Search among crystals that contain zirconium for a given formation energy

Target: formation energy of -0.77 eV/atom, within 0.06 eV/atom, among 12 crystals that contain zirconium. Method PET-OMat-S, program UPET, one candidate per run. Values of mean nearest-neighbour distance for the candidates are known from earlier calculations and are given in the following table.

| candidate | structure | mean nearest-neighbour distance (Å) |
|---|---|---|
| ZrVSi4 | F222 | 2.568 |
| ZrTiSi2 | Pmmm | 2.697 |
| Zr3Hf3N8 | R-3m | 2.132 |
| Zr2TaSiC2 | P3m1 | 2.350 |
| Zr2Ni4PdIrSi8 | Pm | 2.382 |
| Zr3NbN4 | Cmmm | 2.272 |
| ZrW2N3 | P-3m1 | 2.182 |
| Zr3HfCu2 | P2/m | 2.833 |
| ZrHfTa2Si4 | Pm | 2.556 |
| ZrMoTe8 | P422 | 2.880 |
| ZrHfCo4 | F-43m | 2.567 |
| Zr7V | P-6m2 | 3.048 |

In earlier results for crystals that contain zirconium, the formation energy is mostly higher where the mean nearest-neighbour distance is larger. This was taken as a guide for the search among crystals that contain zirconium.

1. The first candidate is ZrHfTa2Si4. Its formation energy comes out as -0.66 eV/atom.
2. The value exceeds the target. A smaller mean nearest-neighbour distance is chosen, that of Zr2Ni4PdIrSi8 (2.382 Å), giving -0.50 eV/atom.
3. The result for Zr2Ni4PdIrSi8 moved away from the target, against the rule of thumb. The mean nearest-neighbour distance is therefore not all that counts. The search is continued. To bring the value down, Zr3NbN4 is calculated (mean nearest-neighbour distance 2.272 Å, smaller): -1.60 eV/atom.
4. A straight line through the last two results puts the target at a mean nearest-neighbour distance of about 2.355 Å. Of those left, Zr2TaSiC2 comes nearest (2.350 Å) and gives -0.79 eV/atom.

This matches the target within the tolerance, and the search ends with this crystal.